In this exercise, we look for the share of Al replaced by Ga at which Al3InSb4 (P-43m) has a lattice parameter a of 6.2526 Å, to within 0.0020 Å. The calculations use PBEsol in VASP 6.6.1. In this exercise, calculations are limited to 0, 33.3, 66.7 and 100 %.

Starting at 33.3 %, we obtain 6.2399 Å.
The value lies below the target, and one run alone does not show the direction. So we also calculate at 100 % and get 6.2193 Å.
That moved away from the target. We therefore turn around and try 0 %, which gives 6.2516 Å.
This is within the tolerance, so the search ends here.